Screening crystals that contain germanium for a given effective hole mass

Sought: a crystal among 12 crystals that contain germanium with an effective hole mass of 1.049 mₑ, to within 0.060 mₑ. Calculations use PBEsol in VASP, one candidate after another. Each candidate's band gap is known from earlier calculations and appears in the following table.

```
candidate,band gap (eV)
ZrHf5Ni3Pt3Ge6 (Pmm2),0.350
Cd4SiGe3As4P4 (P1),0.450
GeAsO3 (Fm-3m),0.640
Si7GeC8 (P3m1),1.860
ZrSi2GeO8 (P-1),2.530
Zr2GeSnO8 (Cmm2),2.492
Ba2SiGeN4 (I-4),2.377
Mg3ZnSi2Ge2N8 (P1),3.116
Hf3Ge3N8 (C2),1.677
Ca3Ga3GeSn2H3 (R3),0.336
GeSn5C6 (P31m),1.223
Si5Ge9 (R3m),0.368
```

For crystals that contain germanium, earlier results show that the effective hole mass is mostly larger when the band gap is larger, so the next candidate is chosen with that in mind. The search starts with GeSn5C6, which gives 0.293 mₑ. The result is too low. Next is Zr2GeSnO8, whose band gap is larger at 2.492 eV, and it gives 1.854 mₑ. A linear estimate puts the target near a band gap of 1.838 eV, so Si7GeC8, the nearest remaining at 1.860 eV, comes next. The result is 0.628 mₑ. Linear estimate from the last two results: a band gap of about 2.077 eV. The closest remaining candidate is Ba2SiGeN4, at 2.377 eV, giving 1.039 mₑ. It is therefore the crystal that was sought, and no further candidates need checking.